The goal is to find, among 9 films with (110) faces, one with an ionisation energy of 5.1 eV to within 0.1 eV. We compute the ionisation energy candidate by candidate, using PBE0@PBE in GPAW. Before any of these calculations, the crystal structures had been relaxed with LDA, which is another method. Here is the band gap for every candidate, taken from earlier calculations:

| candidate | crystal structure | film | band gap (eV) |
|---|---|---|---|
| CsRb2Cl3(110) | – | 8 Å, Rb at the surface | 6.3 |
| GaN(110) | zinc blende | 6.3 Å | 3.6 |
| Ta2O5(110) | Cmmm | 11.0 Å | 5.0 |
| Si4SO7(110) | – | 12 Å, S at the surface | 5.2 |
| SiO2(110) | – | 12 Å, O at the surface | 6.6 |
| CsAg2Cl3(110) | – | 8 Å, Ag at the surface | 2.8 |
| ZnGeAs2(110) | I-42d | 7.9 Å | 1.6 |
| In5Bi2Sb3(110) | – | 11 Å, Bi at the surface | 1.7 |
| GaSb(110) | zinc blende | 8.6 Å | 1.8 |

So for films with (110) faces, earlier results say the band gap and the ionisation energy mostly rise together. A larger band gap tends to mean a higher ionisation energy, and we pick on that basis.

First up is CsAg2Cl3(110), at 8.3 eV.

The value is too high. A crystal with a smaller band gap is taken next, In5Bi2Sb3(110) (1.7 eV), and gives 4.8 eV.

From a straight line through the last two results, we'd want a band gap around 1.8 eV. That points to GaSb(110) (1.8 eV), with a result of 5.1 eV.

Here we have it: this crystal is the one we wanted.